### Searching crystals of space group Cm for a given effective electron mass

Among 10 crystals of space group Cm, we look for one with an effective electron mass of 0.195 mₑ, within 0.020 mₑ, calculating each candidate separately with r2SCAN in GPAW. For each candidate, the band gap is already available from earlier calculations.

```
candidate	band gap (eV)
LaY5Al2O12	5.0
Al2SiGeO7	4.4
In8AsP7	0.9
AlGa2In2SbAs4	0.6
NaLiY2S4	2.1
ZnHgSnTe3	0.9
Si2Ge3Sn	0.4
Cs4Te5Se	0.7
AlIn5P6	1.4
Al2GaIn2Sb5	0.8
```

For crystals of space group Cm, earlier results suggest that the band gap and the effective electron mass tend to rise together. Candidates with a larger band gap are therefore expected to have a larger effective electron mass.

First in line is Si2Ge3Sn, with a calculated value of 0.090 mₑ. The result lies below the target. The next candidate therefore has a larger band gap: AlIn5P6, at 1.4 eV, which gives 0.103 mₑ. Since the value is too low, we turn to NaLiY2S4, with a larger band gap of 2.1 eV. The result is 0.508 mₑ. The search ends here without a match. From the results so far and the rule that guided the search, the wanted crystal should have a band gap between 1.4 eV and 2.1 eV, but none of the untried candidates falls in that range. The closest result came from AlIn5P6, at 0.103 mₑ.